### Screening point defects in crystals that contain carbon for a target value of the change in volume per atom

From 15 point defects in crystals that contain carbon, a crystal is to be identified whose change in volume per atom is 4.1 %, within 0.4 %. The change in volume per atom is obtained one candidate at a time from PBEsol calculations in Quantum ESPRESSO. Earlier calculations provide the distance to the site's neighbours for every candidate, as shown below.

| candidate | crystal structure | defect | mean distance to neighbours (Å) |
|---|---|---|---|
| MoSi4C5 | P3m1 | 20% N | 2.00 |
| NbMoCN | P3m1 | B-doped, cell of 36 atoms | 2.24 |
| TiTa2C3 | P-3m1 | P-doped, cell of 24 atoms | 2.36 |
| TiNbCN | I-4m2 | 25% B | 2.20 |
| VAlC2 | P3m1 | Mo-doped, cell of 32 atoms | 2.03 |
| Hf2Ti2WC5 | R3m | 20% B | 2.30 |
| ZrTa4C5 | R-3m | 20% B | 2.27 |
| Ti4CN3 | R-3m | 16.7% O | 2.17 |
| Ti4WC5 | R-3m | 20% P | 2.49 |
| ScNbCS | R3m | 14.3% B | 2.29 |
| Zr2CS | P6_3/mmc | Se-doped, cell of 32 atoms | 2.70 |
| WSiC2 | P3m1 | 25% P | 2.23 |
| SiC | zinc blende | 6.25% Br | 2.43 |
| Ta3Al2Mo3C4 | P3m1 | 11.1% Nb | 2.16 |
| Ti4Al2BC | P-3m1 | N-doped, cell of 32 atoms | 2.09 |

Among point defects in crystals that contain carbon, a larger distance to the site's neighbours has in earlier results mostly gone with a larger change in volume per atom, and the search is guided accordingly. For Ta3Al2Mo3C4 with 11.1% Nb, the first candidate, the calculation gives 0.4 %. The result lies below the target. The next choice is therefore Hf2Ti2WC5 with 20% B, whose distance to the site's neighbours of 2.30 Å is larger. Its result is 2.1 %. The last two results suggest, by a linear estimate, a distance to the site's neighbours of about 2.46 Å. SiC with 6.25% Br is closest among those left, at 2.43 Å. It yields 4.3 %. The result matches the target of 4.1 % within the tolerance, so this crystal is the one looked for, found after three runs.